We have been determining, by calculation with PBEsol in VASP 6.6.1, which pressure gives CaCO3 (R-3c) a lattice parameter c of 15.8816 Å to within 0.0500 Å. The calculations could only be carried out at 0, 2.5, 5 and 7.5 GPa, so the answer has to be read from these settings.

The search opened with a run at 0 GPa, which gave 16.8554 Å.
The value obtained so far was too high, and since pressure usually shortens the lattice parameters, the search moved to 2.5 GPa, which gave 16.5080 Å.
A linear estimate from the latest two points places the target at roughly 7.0 GPa, and the run at the nearest setting, 7.5 GPa, returned 15.8661 Å.
The result matches the target of 15.8816 Å within the tolerance, and with three runs made the search was finished.